**A worked search: volume per atom across crystals that contain iron**

We have 12 crystals that contain iron and want one whose volume per atom is 10.4 Å³, give or take 0.5 Å³. The volume per atom is calculated with VASP at the PBE level, one crystal at a time. The following table gives the mean atomic mass of each candidate. These values are already known.

| candidate | mean atomic mass (u) |
|---|---|
| Fe3O4 (F-43m) | 33.08 |
| Fe3Si (Pm-3n) | 48.91 |
| Y6FeCo2Ni15 (R3m) | 66.15 |
| Nd3FeP2 (Pnma) | 91.75 |
| Mn4Fe18MoB6 (F-43m) | 47.79 |
| SmYFe6 (R3m) | 71.79 |
| TbFe4B (P6/mmm) | 65.52 |
| Y11In9Fe4 (Cmmm) | 93.11 |
| HoGa3Fe (P4/mmm) | 85.99 |
| Mn3Fe3Sn2 (P-6m2) | 71.22 |
| FeBr2 (rutile) | 71.88 |
| MnFeNi3Pt3 (P-4m2) | 109.01 |

We can use earlier results for crystals that contain iron here: those with a higher mean atomic mass mostly have a larger volume per atom, so this guides the choice.

Our first calculation is for TbFe4B, and it gives 13.0 Å³.

We are above the target, so we go to Fe3Si, whose mean atomic mass is lower at 48.91 u. This gives 11.4 Å³.

A linear estimate from the last two results suggests a mean atomic mass of about 38.53 u. Among those left, Fe3O4 is nearest at 33.08 u. Its result is 10.8 Å³.

This is close enough, so this crystal is our answer after three runs.